Suppose we need the minimum direct gap of SnS2 (CdI2 type) to be 2.616 eV, within 0.002 eV. Calculations with G0W0@PBEsol in VASP tell us which biaxial strain in the (0001) plane achieves this. The geometries used here come from an earlier relaxation with PBE+D3(BJ). Calculations are available only at the following settings: -3, -2, -1 and 0 %.

A first calculation at 0 % yields 2.421 eV. The opening run was placed at the edge of the range of settings. Its result fell short of the target, which leaves only the settings on one side to explore. Moving to -2 % gives 2.611 eV. We are closer but not there yet, so the next run goes further, to -3 %. It yields 2.615 eV. That is close enough to the target of 2.616 eV, and the search stops.